This section looks for one among 8 crystals that contain indium with a minimum direct gap of 1.304 eV, within 0.020 eV. Candidates are calculated one at a time with LDA in CP2K 2026.2. The geometry of each crystal was relaxed beforehand, using PBEsol.

The mean atomic mass is already known for all candidates. It is given in the table below.

```
candidate   structure  mean atomic mass (u)
Zn2Al3InO8         Cm                    32
Y3InN4         I4/mmm                    55
MgIn2S4        spinel                    55
Na5InSe2S2       P2_1                    45
ScIn3O6         P-3m1                    49
Sc4InN5          C2/m                    36
Al6GaInN8          Pm                    29
ScIn2B3N6        P31m                    33
```

The choice is guided by earlier results. For crystals that contain indium, those with a higher mean atomic mass mostly show a smaller minimum direct gap.

1. Y3InN4 is the first candidate. Its minimum direct gap is 0.752 eV.
2. This is too low. So the next candidate should have a lower mean atomic mass. It is ScIn3O6, with a mean atomic mass of 49 u. It gives 1.314 eV.

So this crystal meets the target of 1.304 eV. The search stops.